**Target density within crystals that contain ruthenium: candidate search**

The search covers 13 crystals that contain ruthenium, with a target density of 6.29 g/cm³ and a tolerance of 0.20 g/cm³. Calculations are made with r2SCAN in VASP, one candidate at a time.

Known values of the mean atomic mass for all candidates are as follows.

```
candidate,structure,mean atomic mass (u)
NbRu,CsCl type,97
LaRuSi3,I4mm,65
RuSi,P2_13,65
NbRu3,Cu3Au type,99
NbRu,Cmmm,97
Li2RuN2,P-3m1,29
LaRuAsO,P4/nmm,83
Al2Ru,Fddd,52
RuAs2,Pnnm,84
Al2Ru,Pn-3m,52
Al2Ru,P6/mmm,52
RuTe,Imm2,114
Al5Ru3,Pmmm,55
```

The choice is guided by a trend seen in earlier results for crystals that contain ruthenium: the mean atomic mass and the density mostly rise together.

First, RuSi is calculated. Its density is 8.22 g/cm³. The result is too high. Al2Ru (Fddd), whose mean atomic mass is lower at 52 u, follows and gives 6.24 g/cm³. This matches 6.29 g/cm³ within the tolerance, so the search is concluded with this crystal.